Among 9 crystals that contain selenium, one with a band gap of 0.98 eV within 0.07 eV is sought. Candidates are calculated one after another using HSE06 in the unnamed code. A relaxation with r2SCAN preceded these calculations and supplied the crystal structures. The table below lists the candidates together with their known mean atomic mass.

```
candidate    structure  mean atomic mass (u)
CdAg2GeSe4       I-42m                    90
Mg2TeSe         P4/mmm                    64
Mg4TeSe3         Pm-3m                    58
Y2CuPSe2         I-4m2                    72
Zn5Hg2Te6Se       Imm2                   112
ZnGaAuSe3           Cm                    95
LiInSe2          I-42d                    70
In4GeSb2Se       I-42m                   107
Ta2NbVSe8          P-1                    95
```

Earlier calculations on crystals that contain selenium indicate that mean atomic mass and band gap mostly move in opposite directions: a higher mean atomic mass usually accompanies a smaller band gap. The candidates are chosen accordingly.

The first candidate is Mg4TeSe3, with a band gap of 2.00 eV.

As the result exceeds the target, the next candidate has a higher mean atomic mass. This is CdAg2GeSe4, at 90 u, which gives 0.85 eV.

As the result falls short of the target, the next candidate has a lower mean atomic mass. This is Y2CuPSe2, at 72 u, which gives 1.56 eV.

The search ended without a match. The results so far and the rule that guided the search place the wanted crystal at a mean atomic mass between 72 u and 90 u, but none of the untried candidates lies in that range. The closest result was that of CdAg2GeSe4, at 0.85 eV.